The aim is to find the pressure at which NaYF4 (R-3m) has a lattice parameter a of 3.7962 Å (within 0.0030 Å), using LDA calculations carried out with GPAW. Only the settings 0, 2.5, 5 and 7.5 GPa were accessible in the calculations.

At 0 GPa, the initial value is 3.8219 Å. Because pressure usually shortens the lattice parameters, a result that is too high points to 5 GPa as the next setting. That run gives 3.7720 Å.

A linear estimate from the last two points puts the target near 2.6 GPa, so the next run is at 2.5 GPa, the closest available setting. It yields 3.7947 Å. This lies within the tolerance, so the search ends here.